# Crystals that contain ruthenium: search for a given elastic constant C12

Goal: find among 11 crystals that contain ruthenium a crystal whose elastic constant C12 is 153 GPa, within 3 GPa. Each candidate was calculated separately with MACE-MPA-0 in MACE. From earlier calculations we had the following values of formation energy for the candidates.

\begin{tabular}{lrr}
\hline
candidate & structure & formation energy (eV/atom) \\
\hline
Al2Cu3Ru3 & R-3m & -0.0741 \\
Pd3Ru3Si2Ge & P-6 & -0.4065 \\
Al2CoNiRu & I4mm & -0.2322 \\
Co2PtRu2Si10 & R3m & -0.3891 \\
La2AlRuO6 & R-3 & -2.8297 \\
RuSi2 & fluorite & -0.2638 \\
ZrNbRu2 & P4/mmm & -0.3981 \\
HfRu2PbO6 & P4/mmm & -1.2755 \\
K2TaRuO6 & Fm-3m & -2.0675 \\
V6RuGe & Pm-3 & -0.3116 \\
Sr2LaRuO6 & R-3 & -2.5176 \\
\hline
\end{tabular}

We used a trend from earlier results for crystals that contain ruthenium: those with a higher formation energy mostly have a higher elastic constant C12.

The search began with RuSi2. Its elastic constant C12 was 172 GPa. Too high. The next candidate, HfRu2PbO6, had a lower formation energy of -1.2755 eV/atom and came out at 112 GPa. Following a straight line through the last two points, we aimed for a formation energy of about -0.5842 eV/atom. The nearest remaining crystal, Pd3Ru3Si2Ge at -0.4065 eV/atom, gave 155 GPa. This crystal met 153 GPa, which ended the search after three runs.